This section looks for the biaxial strain in the (001) plane that gives Ru5Mo3 (Pmm2) a strain normal to the plane of 2.9 %, within 0.3 %. All runs use r2SCAN in VASP 6.6.1. Calculations are available only at -3, -1.5, +1.5 and +3 %.

The starting point is +3 %. There the value is -2.4 %. A result that is too low calls for a change of setting. The change is chosen because a crystal that is stretched in a plane usually gets thinner across it. -1.5 % is taken next. It yields 1.4 %.

A linear estimate gives about -3.3 %. The run is made at -3 %, as close as the settings allow. The result is 2.9 %. The tolerance is met. The search took three runs in total.

The table below lists all runs described above, in the order in which they were made.

| strain (%) | normal strain (%) |
|---|---|
| 3 | -2.4 |
| -1.5 | 1.4 |
| -3 | 2.9 |